# Which biaxial strain in the (001) plane gives NiPdPt2Si4 (Pm) the density we want?

Calculations with PBEsol, run in GPAW, are used here to find the biaxial strain in the (001) plane that brings the density of NiPdPt2Si4 (Pm) to 9.965 g/cm³ within 0.010 g/cm³. The search is confined to -1.5, -0.75, 0, +0.75 and +1.5 %, as these are the only settings at which runs can be made.

Starting at 0 %, the calculation gives 9.821 g/cm³. The result so far is too low, and physics points the way: stretching a crystal usually lowers its density. Moving accordingly to -0.75 % gives 9.893 g/cm³. Drawing a straight line through the last two results points to roughly -1.50 %. The closest setting on offer, -1.5 %, yields 9.964 g/cm³. This lands close enough to the target of 9.965 g/cm³, and the search stops there.